# Thickness of a hydrogen-capped film with (110) faces needed to reach a target ionisation energy in SnC (zinc blende)

Using PBE in Quantum ESPRESSO 7.5, we determine at which thickness of a hydrogen-capped film with (110) faces the ionisation energy of SnC (zinc blende) comes to 4.627 eV, within 0.010 eV. The runs were limited to 5.4, 7.2, 9 and 10.8 Å, and any answer has to be chosen from among these settings.

We begin at 5.4 Å, where the calculation gives 4.735 eV.

The search began at one boundary of the settings, where the value proved too high. Moving to the only side left, it tries 7.2 Å and finds 4.622 eV.

That result is close enough to the target of 4.627 eV, and no further runs are needed.